Which of these 14 crystals of three elements has a minimum direct gap of 3.549 eV, within 0.200 eV? The minimum direct gap is calculated for one candidate at a time with GLLB-SC in GPAW. The geometries used here had been relaxed with rev-vdW-DF2 first.

The candidates and their known mean atomic mass are as follows.

```
candidate	structure	mean atomic mass (u)
Ge8Se7S	Pm	72.87
AlB2N3	Amm2	15.10
Mo4Te5Se3	P3m1	104.89
SnPbO3	P4mm	74.78
Sn2SeS	Pmn2_1	87.11
Sc2Ge2Te5	P-3m1	97.02
WMo3Te8	Pmm2	124.37
PbZrO3	P4mm	69.28
Mo2Te3Se	P-6m2	108.95
SnPb3Se4	P4mm	132.02
WTeS	Pm	114.50
W3MoSe8	Pmm2	106.60
Sc2Ge2S5	P-3m1	43.94
GeSnSe2	Pmn2_1	87.32
```

The choice is guided by earlier results for crystals of three elements. There, crystals with a higher mean atomic mass mostly had a smaller minimum direct gap.

The search opens with Mo4Te5Se3, whose minimum direct gap is 0.828 eV.

The result is too low. We move to Sc2Ge2S5, whose mean atomic mass is lower at 43.94 u, and get 1.555 eV.

The last result sits below the target. Next comes AlB2N3, with its lower mean atomic mass of 15.10 u, and it gives 5.297 eV.

After three runs, nothing fits. Judging from the results and the search rule, the mean atomic mass we need should lie between 15.10 u and 43.94 u, and no candidate left to try has a value there. Nearest was AlB2N3, with 5.297 eV.